The task is to locate the pressure at which NaScO2 (I4_1/amd) reaches a mean nearest-neighbour distance of 2.0919 Å, with a tolerance of 0.0009 Å. Calculations were done with PBEsol in Quantum ESPRESSO. Runs are available only at 0, 1.5, 3, 4.5 and 6 GPa.

At 0 GPa, the starting point, the result is 2.1108 Å. The value so far is too high. Since pressure usually brings the atoms closer together, the next run moves to 3 GPa, which gives 2.1010 Å.

From the last two points, a linear estimate places the target at about 5.8 GPa. The run at 6 GPa, the closest setting, returns 2.0921 Å. That is within tolerance of the target, so the search stops here.